**Choice of biaxial strain in the (0001) plane for a set minimum direct gap of ZrSiC2 (P6_3mc)**

Which biaxial strain in the (0001) plane gives ZrSiC2 (P6_3mc) a minimum direct gap of 1.615 eV? The tolerance is 0.008 eV. Runs with HSE06 in Quantum ESPRESSO 7.5 settle this. Relaxation of the structures was done separately, with PBEsol. Runs are available only at the following settings: 0, +1, +2 and +3 %.

At 0 % the result is 1.569 eV. The first setting tried was the outermost one available. The value it produced was too low. Only one direction is left open. The next run uses +1 % and returns 1.620 eV. This lies within the tolerance, and the search ends. A value of exactly 1.615 eV is expected near +0.90 %, by interpolation between the runs.